Thickness of a film with (001) faces required for a target surface energy in TiN (rock salt)

A target surface energy of 1.429 J/m², with a tolerance of 0.002 J/m², is set for TiN (rock salt). The required thickness of a film with (001) faces is located by calculations with PBEsol in VASP 6.6.1. Runs are possible only at the following settings: 4.2, 8.4, 12.6 and 16.8 Å.

The first run, at 8.4 Å, gives 1.542 J/m². The value exceeds the target. Since the direction is not known from a single run, a second run is made at 16.8 Å, giving 1.430 J/m². The tolerance is met, and the search is concluded after two runs.